On the biaxial strain in the (11-20) plane required for a given strain normal to the plane of Sc3GaO6 (R3)

The question considered here is which biaxial strain in the (11-20) plane gives Sc3GaO6 (R3) a strain normal to the plane of -1.4 %, to within 0.3 %. It is answered with PBEsol calculations carried out in VASP 6.6.1. The set of settings at which calculations were possible is limited to -3, -1.5, +1.5 and +3 %.

Calculated at -3 %, the value is 2.7 %.

At this stage the result is too high. It is known that a crystal that is stretched in a plane usually gets thinner across it, and the search therefore moves to +1.5 %. This setting gives -1.3 %.

This value meets the target of -1.4 % within the tolerance, so no further runs are required.